Effective electron mass across crystals that contain zinc: search for a target value

I wanted to find which of 9 crystals that contain zinc has an effective electron mass of 0.353 mₑ, within 0.010 mₑ, calculating the effective electron mass for one candidate at a time with PBEsol in VASP. The table below gives the band gap of each candidate, taken from earlier calculations.

| candidate | band gap (eV) |
|---|---|
| ZnBeCdSe3 (P3m1) | 1.1 |
| Zn10TeSe8S (Cm) | 0.9 |
| ZnCu2SiSe2S2 (C2) | 0.8 |
| Mg2ZnO3 (I4/mmm) | 2.3 |
| Na2ZnBr4 (Pnma) | 3.7 |
| Ca3ZnO4 (Pmm2) | 1.8 |
| Zn2Be3Cd2Se7 (R3m) | 1.2 |
| ZnCd3SeS3 (R3m) | 1.0 |
| Zn3CdTe2Se2 (Pm) | 0.6 |

Earlier results for crystals that contain zinc link the two properties: a larger band gap mostly means a larger effective electron mass. I pick the candidate accordingly. My first calculation was for Zn10TeSe8S. It gave 0.096 mₑ. Since the value falls short of the target, I took Na2ZnBr4, whose band gap is larger at 3.7 eV. The result was 0.351 mₑ. The calculation for Na2ZnBr4 gave 0.351 mₑ, which meets the target of 0.353 mₑ. The search took two runs.